# Solution: choosing the biaxial strain in its plane that gives Bi2S3 (single layer) its wanted effective hole mass

Question: which biaxial strain in its plane gives Bi2S3 (single layer) an effective hole mass of 0.911 mₑ, within 0.010 mₑ? It is answered by runs with PBEsol in FLEUR. The crystal structures were relaxed beforehand with another method, r2SCAN. Only the following settings are available: -2, -1, 0, +1 and +2 %.

A first calculation at 0 % yields 0.951 mₑ. One run cannot tell which way lowers the value, so the next is at -1 %. It gives 0.905 mₑ. That result is close enough to the target of 0.911 mₑ, and the search stops after two runs.